### Looking through crystals that contain oxygen for a given elastic constant C44

We look among 12 crystals that contain oxygen for one with an elastic constant C44 of 139.2 GPa, within 4.0 GPa. The elastic constant C44 is calculated with PBEsol in VASP 6.6.1, one candidate after another. The table below lists the volume per atom of each candidate, as known from earlier calculations.

| candidate | structure | volume per atom (Å³) |
|---|---|---|
| Mg3SeO6 | R-3 | 10.25 |
| ZnAl2O4 | spinel | 9.48 |
| SrZnO2 | R-3m | 18.58 |
| LaVO4 | I4_1/amd | 14.93 |
| ZnIn2O4 | spinel | 12.73 |
| ZnGa2O4 | spinel | 10.40 |
| ZrHfSiGeO8 | I-4m2 | 11.30 |
| Sr2WO4 | I4/mmm | 13.95 |
| Ba2ZrNbO6 | Fm-3m | 14.14 |
| MgGa4CdO8 | F-43m | 11.01 |
| InO | I4/mmm | 18.17 |
| BaSrTi2O6 | P4/mmm | 12.24 |

Earlier results for crystals that contain oxygen show that those with a larger volume per atom mostly have a lower elastic constant C44. We use this to guide the choice among the candidates. Our first calculation is for InO, and the result is 22.1 GPa. Too low. Following the rule of thumb, we move to a smaller volume per atom and calculate ZnAl2O4 (9.48 Å³), which gives 138.4 GPa. The result agrees with the target within the tolerance, so the search ends with this crystal.